Goal: find which of 14 single layers has an ionisation energy of 5.1 eV, within 0.1 eV. Candidates are calculated one at a time with LDA in CP2K 2026.2. The crystal structures were relaxed beforehand with PBE+D3(BJ). The band gap of each candidate is known from earlier calculations:

```
candidate    band gap (eV)
CrGeTe3                0.3
SnO                    2.9
Sb4Te3S3               0.5
Bi3SbTe6               0.9
NaGeI3                 2.8
In3TeSeS               1.4
MgCdI4                 2.2
CuSiO3                 0.8
NiI2                   0.1
ZrBrN                  1.6
Sc4Te3Se3              0.5
SiSn3S8                1.1
Bi2Sb2Te3S3            0.6
YCl3                   4.8
```

Earlier results show that for single layers the band gap and the ionisation energy mostly rise together: a larger band gap, a higher ionisation energy. The choice follows this rule. Run 1, Sb4Te3S3: 5.3 eV. This is too high, so next is a crystal with a smaller band gap: CrGeTe3, with 0.3 eV. It gives 5.1 eV. That matches the target of 5.1 eV, so this crystal is the one sought. The search ends after two runs.